Goal: find the strain along [001] under uniaxial stress that gives Ge4TeSe2S (Pm) a minimum direct gap of 0.603 eV, to within 0.004 eV. Each run is a rev-vdW-DF2 calculation in Quantum ESPRESSO 7.5. Calculations exist for 0, +1.5, +3 and +4.5 % and for no other settings.

First run: 0 %, giving 0.689 eV. After a first run at the end of the range that came out too high, only one direction is left. +1.5 % gives 0.668 eV. The last step went the right way but not far enough. The next run, at +4.5 %, gives 0.602 eV. The result meets the tolerance. We stop here. For exactly 0.603 eV, interpolation gives about +4.45 %.